Here we have 11 crystals that contain tantalum. We want one whose density of states near the Fermi level is 0.7 states/eV per atom, give or take 0.1 states/eV per atom. The runs use LDA in Quantum ESPRESSO, one candidate at a time. The crystal structures were relaxed beforehand with r2SCAN. The known values of the mean atomic mass are these:

```
candidate,structure,mean atomic mass (u)
Ta2AlC,R3m,100.22
TaNbCN,R-3m,74.97
Ta3Si4Ge2,Fmm2,88.94
TaW2N3,R32,98.44
TaNb2N3,Cm,68.13
TiTa2Nb2Ru5,P4/mmm,110.09
TaTeO,Cmmm,108.18
Ta3Mo2,I4/mmm,146.95
Ti3TaAl2N2,P3m1,50.82
TaW2Si6,C2/m,79.68
Ti2Ta3,I4/mmm,127.72
```

Among crystals that contain tantalum, a higher mean atomic mass mostly goes with a higher density of states near the Fermi level. Earlier results show this. It guides our choice.

The first candidate is Ta3Si4Ge2. Its density of states near the Fermi level comes out as 0.3 states/eV per atom. The result is too low. A crystal with a higher mean atomic mass should help. We choose TiTa2Nb2Ru5, at 110.09 u, and get 0.9 states/eV per atom. Linear estimate puts the mean atomic mass at about 103.04 u, so Ta2AlC (100.22 u) is next. It gives 0.3 states/eV per atom. The straight line through the last two results reaches the target at a mean atomic mass of about 106.80 u, and TaTeO (108.18 u) is closest among those left. It gives 0.6 states/eV per atom. It is within the tolerance, so the search ends with this crystal.